The aim here is to find which of 10 crystals of space group I4/m has a formation energy of −1.66 eV/atom within 0.10 eV/atom, calculating the formation energy with PBEsol in the unnamed code for one candidate at a time. For each candidate, the mean nearest-neighbour distance is already known from previous calculations and is shown below.

| candidate | mean nearest-neighbour distance (Å) |
|---|---|
| Sr2ZrTiO6 | 2.0963 |
| Sr2ZrNbO6 | 2.1416 |
| Sr2ZnWO6 | 2.0627 |
| ThIn4C4 | 2.2701 |
| NiAg4 | 2.7583 |
| Nb5CN4 | 2.1639 |
| Sr2TiPtO6 | 2.0732 |
| Sc4InN5 | 2.1879 |
| Sc5As4Se | 2.6780 |
| MgMoPb2O6 | 2.0701 |

Among crystals of space group I4/m, a larger mean nearest-neighbour distance has mostly gone along with a higher formation energy in earlier results, which served as a guide in this search.

Starting with Sr2ZrNbO6, the calculation yields −3.13 eV/atom. Being too low, the result leads to ThIn4C4, a candidate with a larger mean nearest-neighbour distance of 2.2701 Å. Its calculation gives 0.72 eV/atom. A straight line through the last two results puts the target at a mean nearest-neighbour distance of about 2.1907 Å. Of the candidates left, Sc4InN5 comes nearest, at 2.1879 Å, and it gives −1.59 eV/atom. That matches −1.66 eV/atom within the tolerance, so this crystal is the one being looked for.